## Tuning the lattice parameter c of RbScHf2O6 (Amm2) by pressure

We search for the pressure that brings the lattice parameter c of RbScHf2O6 (Amm2) to 5.9093 Å ± 0.0060 Å, using r2SCAN in VASP. The accessible settings are limited to 0, 2.5, 5 and 7.5 GPa.

Starting from 0 GPa gives 5.9529 Å. Because pressure usually shortens the lattice parameters, a value that is too high points to 2.5 GPa as the next setting. That run gives 5.9061 Å. That matches the target of 5.9093 Å within the tolerance, and the search stops here.